We are looking for a crystal among 11 crystals of space group C2 with a density of 5.250 g/cm³, give or take 0.100 g/cm³. Each candidate is calculated in turn with r2SCAN in the unnamed code. The table below gives the mean atomic mass of each candidate, which is known beforehand.

| candidate | mean atomic mass (u) |
|---|---|
| B3BiO6 | 34 |
| ScInGe2O7 | 38 |
| InCuSeS | 72 |
| YSc4InN6 | 39 |
| YSc4GaN6 | 35 |
| K2Ag2SiGeO6 | 41 |
| Mg6TeS5 | 36 |
| YSc4AlN6 | 32 |
| ZrNiSi2Ge2 | 59 |
| Li4ZrCO6 | 19 |
| Ta2Mo8Si3Ge3 | 89 |

The choice is guided by a trend seen in earlier results for crystals of space group C2: the ones with a higher mean atomic mass mostly have a higher density.

Starting with Ta2Mo8Si3Ge3, we get 9.938 g/cm³.

That is too high. The next candidate, YSc4InN6, has a lower mean atomic mass (39 u) and gives 5.328 g/cm³.

The result falls inside the tolerance, so this crystal is the one we were after.